## Tuning the lattice parameter a of Ti4CoIr7 (C2/m) through the pressure

To find the pressure at which Ti4CoIr7 (C2/m) attains a lattice parameter a of 8.5326 Å, within 0.0050 Å, we performed a series of PBEsol calculations with the unnamed plane-wave code. Since runs are possible only at 0, 2.5, 5 and 10 GPa, the answer is restricted to these values.

The first calculation, at 0 GPa, gives 8.5839 Å. It is known that pressure usually shortens the lattice parameters. As the current result was too high, this pointed to 2.5 GPa as the next setting, and the run there gave 8.5563 Å.

The straight line defined by the last two results crosses the target at approximately 4.6 GPa, so the next run was made at 5 GPa, the nearest available setting. It yields 8.5301 Å. The result is thus within the tolerance, and the search concluded after three runs in total.